Rb3BrCl2 (P-6m2): determination of the strain along [0001] under uniaxial stress required for a specified minimum direct gap

This memo sets out a search for the strain along [0001] under uniaxial stress giving Rb3BrCl2 (P-6m2) a minimum direct gap of 5.447 eV within 0.010 eV, using HSE06@PBE calculations in GPAW. The geometries used here are those obtained from an earlier relaxation with PBE. The settings that can be calculated are -2.4, -1.2, 0, +1.2 and +2.4 %. Values in between cannot be run.

A first calculation at 0 % yields 5.351 eV. This is too low, and a single run does not show which way to go, so a second run was made at -1.2 %. It gives 5.402 eV. On a linear estimate the target lies at roughly -2.3 %, so the next run was at -2.4 %. It gives 5.451 eV. That lies within tolerance, and no further runs are needed.